For Zr2Hf3Ti2Si5 (C2), the pressure is varied until the mean nearest-neighbour distance is 2.6898 Å within 0.0020 Å. All runs use PET-MAD-S 1.6 in UPET 0.3.1. Calculations can be run at 0, 1.5, 3, 4.5 and 6 GPa only.

Starting at 0 GPa gives 2.7001 Å. So far the result is too high, and because pressure usually brings the atoms closer together, the search moves to 3 GPa: 2.6800 Å.

Taking the last two runs as a straight line, the target falls at about 1.5 GPa. The closest setting available, 1.5 GPa, yields 2.6898 Å. This is within the tolerance. The search is complete after three runs.